# Screening crystals that contain oxygen for a target density

Which of these 12 crystals that contain oxygen has a density of 3.87 g/cm³, within 0.20 g/cm³? We calculate the density one candidate at a time, using r2SCAN+D3(BJ)-ATM in the unnamed code. The search starts from the known mean atomic mass of each crystal, listed here.

\begin{tabular}{lrr}
\hline
candidate & structure & mean atomic mass (u) \\
\hline
TiSiN2O & P2\_1 & 24.0 \\
Mg3ZnSn2O8 & R-3m & 36.0 \\
CaCO3 & R-3c & 20.0 \\
SiO2 & P4\_2/mnm & 20.0 \\
ZnSnO3 & R-3 & 46.4 \\
Si3GeO8 & P1 & 23.7 \\
Y2O3 & P-3m1 & 45.2 \\
SiGeN2O & P2\_1 & 28.9 \\
KNbO3 & R3m & 36.0 \\
ZnGeO3 & R-3 & 37.2 \\
HfZn2SiO6 & R3 & 43.3 \\
GeO2 & I-42d & 34.9 \\
\hline
\end{tabular}

In earlier results for crystals that contain oxygen, mean atomic mass and density mostly rise together. A higher mean atomic mass points to a higher density. The next candidate is picked on that basis.

Run 1 is Y2O3. The density comes out at 5.58 g/cm³.

Above target. Next candidate: GeO2, whose mean atomic mass is lower at 34.9 u. Result: 3.69 g/cm³.

This crystal fits the target 3.87 g/cm³. The search ends here, after two runs.